I want to find the biaxial strain in the (001) plane at which MgZnSiO4 (Imma) has a volume per atom of 10.07 Å³, within 0.02 Å³. For this, I run MACE-MPA-0 calculations in MACE. I can run the calculations only at the following settings: -1.6, -0.8, 0, +0.8 and +1.6 %.

The first run, at 0 %, gives 10.17 Å³. The last run left the value too high. Given that stretching a crystal usually gives it more volume, the next setting should be -0.8 %. With it I get 10.10 Å³. The last change was correct in direction but insufficient. The run at -1.6 % gives 10.02 Å³. No available setting meets the tolerance. The target of 10.07 Å³ lies between the results for -1.6 % and -0.8 %, which are neighbouring settings, but neither result is close enough. The closer of the two is -0.8 %, at 10.10 Å³. A straight line between the two results reaches 10.07 Å³ at about -1.10 %.